## Looking through crystals of space group Cm for a set value of effective electron mass

Which of these 10 crystals of space group Cm comes to an effective electron mass of 0.59 mₑ within 0.02 mₑ? Candidates are taken one at a time, with r2SCAN calculations in the unnamed plane-wave code. Earlier calculations give the following values of minimum direct gap for the candidates.

```
candidate,minimum direct gap (eV)
CaMg2ZnCd2S6,2.64
Mg2PbTe2Se,1.81
CuAg2C3S3N3,2.75
Cd2PbTe2Se,1.29
ZnCd2Hg2S5,0.86
Y2SiSnO7,4.55
Al2Cd3SnO8,1.52
AlGa2In3P6,1.52
AlIn2SbAs2,0.49
K2Na2H4SeS3,3.49
```

Earlier results for crystals of space group Cm show that those with a larger minimum direct gap mostly have a larger effective electron mass, which guides the choice here.

A first run on Al2Cd3SnO8 returns an effective electron mass of 0.27 mₑ.

That is too low, so a crystal with a larger minimum direct gap is next: CuAg2C3S3N3, whose minimum direct gap is 2.75 eV. It gives 0.59 mₑ.

This crystal is the one sought, and the search ends.